**The maximum zone-centre phonon frequency without LO shift of crystals of space group Cm: a screening for a target value**

We seek a crystal with a maximum zone-centre phonon frequency without LO shift of 343.2 cm⁻¹, within 20.0 cm⁻¹, among 13 crystals of space group Cm. Each candidate is calculated in turn with MACE-MPA-0+D3(BJ), using MACE.

Previous calculations have determined the bulk modulus of all candidates. The table gives these results.

```json
[
  {"candidate": "Bi4TeSe4O", "bulk modulus (GPa)": 24.97},
  {"candidate": "Al2GaIn2As5", "bulk modulus (GPa)": 69.75},
  {"candidate": "MgCd2Te2Se", "bulk modulus (GPa)": 41.55},
  {"candidate": "Ga4N3Cl3", "bulk modulus (GPa)": 35.43},
  {"candidate": "Al8Se7S", "bulk modulus (GPa)": 33.73},
  {"candidate": "Al5GaAs4P2", "bulk modulus (GPa)": 91.14},
  {"candidate": "GaIn2Se2S", "bulk modulus (GPa)": 30.32},
  {"candidate": "ScAlO3", "bulk modulus (GPa)": 134.96},
  {"candidate": "BiSb3Te3Se3", "bulk modulus (GPa)": 33.40},
  {"candidate": "MgZn5O6", "bulk modulus (GPa)": 138.82},
  {"candidate": "GaIn3Se4", "bulk modulus (GPa)": 28.14},
  {"candidate": "Y7AlN8", "bulk modulus (GPa)": 115.66},
  {"candidate": "Bi2Sb2Te3S3", "bulk modulus (GPa)": 37.39}
]
```

Earlier results for crystals of space group Cm show that a higher bulk modulus mostly goes with a higher maximum zone-centre phonon frequency without LO shift. This trend guides the choice of candidates.

The calculation begins with GaIn2Se2S and yields 282.9 cm⁻¹. Since the result is too low, a candidate with a higher bulk modulus is chosen. MgCd2Te2Se has a bulk modulus of 41.55 GPa and gives 275.8 cm⁻¹. For MgCd2Te2Se, the value moved the wrong way. The bulk modulus alone does not determine the result. Further candidates are examined. Since the result is too low, a candidate with a higher bulk modulus is chosen. Al2GaIn2As5 has a bulk modulus of 69.75 GPa and gives 349.8 cm⁻¹. This crystal meets the target of 343.2 cm⁻¹ within the tolerance. Three runs were needed in total.